The question addressed here is at which biaxial strain in the (001) plane the strain normal to the plane of Cu2Ag3Au3 (P-4m2) equals 2.5 % to within 0.5 %. Calculations with EAM in LAMMPS 22 Jul 2025 are used to answer it. The available runs are restricted to the settings -3, -1.5, +1.5 and +3 %.

A first calculation at +3 % gives -4.5 %. The last value was too low. Because a crystal that is stretched in a plane usually gets thinner across it, the search continued at +1.5 %, where the value is -2.2 %. A linear estimate from the last two runs places the target near -1.6 %. The closest setting available, -1.5 %, yields 2.2 %. This meets the target within the tolerance, and the search is concluded.